Goal: find the biaxial strain in the (001) plane at which Ge3N4 (Fd-3m) has a density of 6.678 g/cm³, give or take 0.010 g/cm³. Method: r2SCAN in the unnamed plane-wave code. The settings we could run are -1.5, -0.75, 0, +0.75 and +1.5 %. Nothing in between was computed.

Run 1 at 0 % comes out at 6.563 g/cm³. Stretching a crystal usually lowers its density. Given that the value is too low, −0.75 % is the sensible next setting, and it gives 6.621 g/cm³.

A linear estimate gives about −1.49 %. The closest available setting is −1.5 %, with 6.679 g/cm³. That is within the tolerance, so the search stops here.